The 17 crystals of three elements are searched for a minimum direct gap of 6.7 eV, within 0.2 eV, by calculating one candidate at a time with HSE06@PBE in GPAW 26.7.0. Before these calculations, each structure was relaxed with PBEsol.

The mean atomic mass of each candidate is already known:

```
candidate,structure,mean atomic mass (u)
InTl2Cl3,Cmmm,104.99
YHO2,Pnma,30.48
Zn2AsI,P3m1,83.15
Ca2PI,R-3m,59.51
Al4As3N,I-42m,43.34
AlGa5N6,P3m1,38.30
MgSeO4,Cmcm,27.88
ZrHfO4,Cmmm,55.62
Pb2SeS,P4/nmm,131.36
Hf2SnO6,P-3m1,63.52
AuSbO2,P3m1,87.68
MgZn2Te3,P6_3mc,89.64
Ga2In3N5,Cm,55.39
HfWO5,Pmn2_1,63.19
Mg3CdTe4,Amm2,86.97
Li3SbS3,R3c,34.11
MgZnTe2,R3m,86.22
```

Among crystals of three elements, those with a higher mean atomic mass have mostly had a smaller minimum direct gap in earlier results, and the choice of candidates follows this.

For Ca2PI, the first candidate, the minimum direct gap is 2.8 eV. Too low, hence a lower mean atomic mass. YHO2, at 30.48 u, gives 6.6 eV. With the result inside the tolerance of the target, this crystal is the one sought. The search took two runs.